# Search among crystals that contain cadmium for a target effective electron mass

The question is which of 12 crystals that contain cadmium has an effective electron mass equal to 0.371 mₑ to within 0.010 mₑ. Candidates are calculated one after another with mBJ, using VASP 6.6.1. The geometries are those obtained from an earlier relaxation with PBEsol. Values of minimum direct gap for all candidates are available from earlier calculations and are given in the table.

```
candidate,structure,minimum direct gap (eV)
Zn2CdTeSe2,P3m1,1.9
In2Cd3SnO8,Cm,2.0
CdHg2S3,Imm2,1.2
Cd4SiGeO8,P3m1,3.4
CsCdAs3O6,R3,4.2
MgCdSn2O6,R3,3.7
Ga2Cd3O6,R3m,1.1
MgCdSn2O4,Pm,1.8
BeCd2Se3,I-4m2,2.3
CdSnH2O4,Pm,2.9
Mg2ZnCdO4,R-3m,3.4
CdZnS2,P3m1,2.9
```

Among crystals that contain cadmium, a larger minimum direct gap has mostly gone with a larger effective electron mass in earlier results. The next candidate is chosen on this basis.

1. The search begins with CsCdAs3O6, which gives 1.009 mₑ.
2. To lower the result, CdHg2S3 is chosen, whose minimum direct gap is smaller (1.2 eV). Its value is 0.154 mₑ.
3. Joining the last two results by a straight line gives a minimum direct gap of about 2.0 eV for the target. The closest candidate left is In2Cd3SnO8, at 2.0 eV, which yields 0.285 mₑ.
4. Linear estimate: target at minimum direct gap ≈ 2.5 eV. Nearest remaining candidate: BeCd2Se3, minimum direct gap 2.3 eV. Result: 0.204 mₑ.
5. BeCd2Se3 moves the result in the wrong direction. The rule based on minimum direct gap does not hold in this case, and the search is continued. Since the value falls short of the target, the search moves to a larger minimum direct gap. CdSnH2O4, at 2.9 eV, gives 0.365 mₑ.

This crystal meets the criterion, which concludes the search.